**Finding the strain along [110] under uniaxial stress that gives SrB6 (Pm-3m) the wanted mean nearest-neighbour distance**

To find at which strain along [110] under uniaxial stress the mean nearest-neighbour distance of SrB6 (Pm-3m) comes to 1.8883 Å, within 0.0008 Å, we ran calculations with PBEsol in GPAW. Only the settings -2.4, -1.6, -0.8 and 0 % can be used for the calculations.

Starting at −0.8 %, the calculation gives 1.8824 Å.

With the result too low, the choice of the next setting follows from the fact that stretching a crystal usually moves its atoms apart. Running 0 % gives 1.8879 Å.

That is within the accepted range of the target, so the search finishes here.